The aim was an in-plane stress of 10.1 GPa for WMoO6 (Pmm2), within 1.0 GPa, by adjusting the biaxial strain in the (001) plane. All runs were PET-OMat-S calculations in UPET. I should mention that I'm limited to -2.4, -1.2, +1.2 and +2.4 %, and runs at any other setting aren't possible.

Starting at +1.2 %, I obtained 5.2 GPa.

So far the value had come out too low. As more stretching needs more tensile stress, the sensible next step was +2.4 %, and that run gave 10.3 GPa. That falls within the tolerance, so no further runs were needed.